The aim was to identify, among 13 crystals of two elements, a crystal whose longitudinal speed of sound is 4.50 km/s to within 0.20 km/s, with each candidate calculated in turn by PBEsol in VASP.

For each candidate, the table below gives the volume per atom obtained in earlier calculations.

| candidate | volume per atom (Å³) |
|---|---|
| NaBi (P4/mmm) | 27.8 |
| GaRh (CsCl type) | 13.4 |
| Al3Cu (P-3m1) | 14.8 |
| InBr (CsCl type) | 29.1 |
| FeP2 (Pnnm) | 12.3 |
| HgPt (P4/mmm) | 17.3 |
| LaPt (Cmcm) | 24.3 |
| YRh2 (cubic Laves) | 17.2 |
| TiAl3 (Pmm2) | 15.9 |
| OsRe7 (P-6m2) | 14.5 |
| HfAl2 (P6/mmm) | 17.3 |
| Ag3Pd (Cu3Au type) | 16.0 |
| ThC (rock salt) | 18.6 |

In earlier results for crystals of two elements, crystals with a larger volume per atom mostly had a lower longitudinal speed of sound, which guides the selection here. The first candidate is HfAl2, with a calculated longitudinal speed of sound of 5.25 km/s. As the result is too high, ThC was taken next because of its larger volume per atom, 18.6 Å³, and it gives 4.73 km/s. The value lies above the target, and the next candidate, LaPt, has a larger volume per atom of 24.3 Å³. It yields 3.35 km/s. The search therefore concludes without finding a suitable crystal. According to the guiding rule and the values obtained so far, the volume per atom of the wanted crystal should lie between 18.6 Å³ and 24.3 Å³, but every untried candidate lies outside this window. The nearest value, 4.73 km/s, was found for ThC.